A target Debye temperature among crystals of space group C2/m

Target: a Debye temperature of 496.7 K, with a tolerance of 10.0 K. Candidates: 11 crystals of space group C2/m. Each is calculated in turn with SevenNet-0 in SevenNet.

We start from the mean nearest-neighbour distance of each candidate, known from earlier calculations:

```
candidate     mean nearest-neighbour distance (Å)
Cd2Pb3Te2Se3                                 2.92
Ga2In2SiO8                                   1.87
Sc2Sn2O7                                     1.99
Fe2CoNi3Pd2                                  2.54
Mg5Cu2O7                                     2.11
Mg4SiSnO8                                    1.92
Al2Ga2SiO8                                   1.83
HfTa2Nb4N7                                   2.19
Ti3CrN4                                      2.09
Zr4Hf2C3N3                                   2.30
Sc6InBiN8                                    2.24
```

Among crystals of space group C2/m, a larger mean nearest-neighbour distance has mostly gone with a lower Debye temperature in earlier results, and this guides which candidate we try.

We start with Cd2Pb3Te2Se3. Its Debye temperature comes out as 166.1 K.

That's too low, so next is a crystal with a smaller mean nearest-neighbour distance: Sc6InBiN8, at 2.24 Å. It gives 593.1 K.

Following a straight line through the last two points, we look for a mean nearest-neighbour distance near 2.39 Å. That leads to Zr4Hf2C3N3 (2.30 Å), with a result of 539.6 K.

That result is too high, so a crystal with a larger mean nearest-neighbour distance comes next: Fe2CoNi3Pd2, whose mean nearest-neighbour distance is 2.54 Å. It gives 335.6 K.

The search ends here without a match. Going by the results so far and the rule that guided the search, the crystal we want should have a mean nearest-neighbour distance between 2.30 Å and 2.54 Å, but none of the untried candidates falls in that range. The closest result came from Zr4Hf2C3N3, at 539.6 K.